Wanted is the biaxial strain in the (0001) plane at which the volume per atom of GaInO3 (R-3) comes to 11.74 Å³, give or take 0.03 Å³. The answer comes from calculations with PBE in the unnamed code. Results can be obtained at -2, -1, 0, +1 and +2 % only.

A first calculation at −2 % yields 11.31 Å³. So far the value is too low. It is known that stretching a crystal usually gives it more volume. This points to 0 % as the next setting. The result is 11.59 Å³. The linear estimate from the last two runs is about +1.1 %. The next run uses the nearest available setting, +1 %, and gives 11.72 Å³. This is within the tolerance. The search ends.